Runs with PBE in FLEUR determine the biaxial strain in the (110) plane at which SnO2 (P4_2/mnm) has a minimum direct gap of 1.233 eV, within 0.040 eV. The geometries rest on a prior relaxation with PBEsol, a different method from the one used for the values. Only the settings -1.2, 0, +1.2 and +2.4 % are available for this search.

The search begins at +2.4 %, which yields 0.551 eV. The opening run takes the outermost setting and falls short of the target. No setting lies further out, so the next candidate is 0 %. It gives 1.016 eV. By a linear estimate from the last two runs, the target lies at about -1.1 %. At the nearest setting, -1.2 %, the result is 1.252 eV. The value falls within the tolerance of the target, which ends the search.